Finding the strain along [0001] under uniaxial stress that gives ZnS (P6_3mc) a desired volume per atom

This section seeks the strain along [0001] under uniaxial stress at which ZnS (P6_3mc) attains a volume per atom of 20.24 Å³, to within 0.02 Å³, using PBE as implemented in GPAW. Calculations are available only at -1.5, -0.75, 0, +0.75 and +1.5 %, so the answer can be given only in terms of these settings.

The search begins at 0 %, where the calculation yields 20.13 Å³. The value obtained so far is too low, and since stretching a crystal usually gives it more volume, the next run was placed at +0.75 %, which gave 20.21 Å³. Since the step moved towards the target but did not reach it, the next run goes further in the same direction, to +1.5 %, and returns 20.29 Å³. At this point the search stops without success. The results for +0.75 % and +1.5 % enclose the target of 20.24 Å³, yet these neighbouring settings both miss the tolerance. Of the two, +0.75 % comes closest with 20.21 Å³, and a linear estimate between them puts the target at approximately +1.03 %.